# Finding the strain along [100] under uniaxial stress that gives Si5Ge6Sn (Pm) the wanted volume per atom

Problem: at which strain along [100] under uniaxial stress does the volume per atom of Si5Ge6Sn (Pm) reach 23.868 Å³, to within 0.010 Å³? We answer this with GFN1-xTB calculations in tblite 0.8.0. Keep in mind that calculations are available only at -0.8, 0, +0.8 and +1.6 %, so the answer has to be one of these settings.

Starting at 0 %, we find 23.789 Å³. So far the result is too low. Recall that stretching a crystal usually gives it more volume. Following that, we try +1.6 % next and obtain 23.956 Å³. A linear estimate from the last two points puts the target near +0.76 %. We take the closest setting, +0.8 %, and obtain 23.871 Å³. The result lies within the tolerance, and we are done.